Here is how I searched the 13 crystals that contain titanium for one with a formation energy of −0.4306 eV/atom, to within 0.0300 eV/atom. Each formation energy was calculated separately with PET-OMat-S in UPET 0.3.1. Earlier calculations give the mean nearest-neighbour distance for every candidate, and I have collected these in the following table.

| candidate | structure | mean nearest-neighbour distance (Å) |
|---|---|---|
| Ti4TeSe2S5 | Cm | 2.46 |
| ScTi2V | Pmm2 | 2.75 |
| Ti4Co7Si3Ge3 | R3m | 2.40 |
| HfTi7N8 | P2/m | 2.12 |
| TiCoCuPd | P4mm | 2.55 |
| HfTi5W2C8 | C2/m | 2.17 |
| TiCoSi | Pnma | 2.39 |
| HfTi3Si2Ge2 | Fmmm | 2.66 |
| BaTiIr6Si4 | P6/mmm | 2.56 |
| Ti2Al5Co | P4/mmm | 2.69 |
| ZrTiAs2 | P-6m2 | 2.63 |
| Ti2CrB2 | P4/mbm | 2.13 |
| TiTa3Ru4 | Cmmm | 2.69 |

Among crystals that contain titanium, a larger mean nearest-neighbour distance has mostly gone with a higher formation energy in earlier results, which helped decide which candidate to try.

I started with ScTi2V, whose formation energy came out at 0.1688 eV/atom.

Since the result was above the target, I moved to Ti4TeSe2S5, with a smaller mean nearest-neighbour distance of 2.46 Å, and got −1.1489 eV/atom.

From a straight line through the last two results I estimated a mean nearest-neighbour distance of about 2.62 Å, and ZrTiAs2, at 2.63 Å, was the closest one still untried. Its result was −1.0191 eV/atom.

That is too low, so next I took a crystal with a larger mean nearest-neighbour distance: Ti2Al5Co, whose mean nearest-neighbour distance is 2.69 Å. It gave −0.4205 eV/atom.

That makes this crystal the one being looked for, and the search stops here.